Using VASP and PBEsol, the formation energy is calculated for candidates from a set of 11 crystals of three elements, one at a time, until a value within 0.0300 eV/atom of −0.6994 eV/atom is found. Values of mean nearest-neighbour distance for all candidates are available from earlier calculations and are given in the table.

```
candidate	mean nearest-neighbour distance (Å)
Ca2GaAg (Amm2)	2.8989
NiAs2O6 (P-31m)	1.8750
Ta2CoCu (Amm2)	2.5142
ZrVNi4 (C2/m)	2.4670
AlInP2 (R3m)	2.4074
Mg2Cd5S7 (R3m)	2.4894
Hf4Al3C6 (P6_3/mmc)	2.1420
BaZrAl8 (C2/m)	2.6993
MgSiP2 (I-42d)	2.3218
HfTiSi (P-62m)	2.6284
WMo3N4 (P-6m2)	2.1438
```

The choice is guided by earlier results for crystals of three elements: in these, the formation energy is mostly higher where the mean nearest-neighbour distance is larger.

For AlInP2, the first crystal calculated, the formation energy comes out as −0.3648 eV/atom.

To lower the result, WMo3N4 is chosen, whose mean nearest-neighbour distance is smaller (2.1438 Å). Its value is −0.5997 eV/atom.

From a linear estimate, the target corresponds to a mean nearest-neighbour distance near 2.0319 Å. Hf4Al3C6, with 2.1420 Å, is the nearest remaining choice and gives −0.7044 eV/atom.

The result agrees with the target of −0.6994 eV/atom within the tolerance. This crystal is therefore the one sought, found after three runs.